# Screening crystals with the half-Heusler structure for a target minimum optical phonon frequency

Calculations with PET-OMat-S+D3(BJ) in UPET 0.3.1 were run on one candidate at a time to find which of 10 crystals with the half-Heusler structure had a minimum optical phonon frequency of 180.02 cm⁻¹, within 6.00 cm⁻¹.

The following values of mean nearest-neighbour distance, one per candidate, came from earlier calculations.

```
candidate  mean nearest-neighbour distance (Å)
LiMgP                                   2.5550
HfPtGe                                  2.6506
ZrPtGe                                  2.6610
LiZnP                                   2.4422
LiZnN                                   2.1011
LuNiP                                   2.5006
HfNiSn                                  2.6170
TiCoBi                                  2.5793
LiTlC                                   2.3870
HfNiSi                                  2.4745
```

In earlier results for crystals with the half-Heusler structure, a lower minimum optical phonon frequency was mostly found where the mean nearest-neighbour distance was larger. This trend guided the search.

Starting with LiTlC, the result was 327.63 cm⁻¹. Being too high, the value called for a crystal with a larger mean nearest-neighbour distance. ZrPtGe, at 2.6610 Å, was chosen and gave 177.46 cm⁻¹. This crystal was within the tolerance of the target, and the search ended after two runs.